### Target density of states near the Fermi level of Sc2AsTe (R-3m): search over share of Sc replaced by Y

The density of states near the Fermi level of Sc2AsTe (R-3m) is to reach 0.463 states/eV per atom, within 0.005 states/eV per atom, by choice of the share of Sc replaced by Y. Runs use r2SCAN+D3(BJ)-ATM+SOC in the unnamed code. Geometries come from a prior relaxation with r2SCAN. No settings other than 0, 33.3, 50, 83.3 and 100 % are available for runs.

At 100 % the result is 0.366 states/eV per atom. Run one, at the limit of the range, gave too low a value, which leaves the settings on one side. Of these, 50 % is next and yields 0.431 states/eV per atom. Taking the last two runs as a straight line, the target falls at about 25 %. The closest setting available, 33.3 %, yields 0.445 states/eV per atom. A linear estimate through the last two results gives about 12 %. Nearest available is 0 %: 0.464 states/eV per atom. That is close enough to the target, so the search stops here.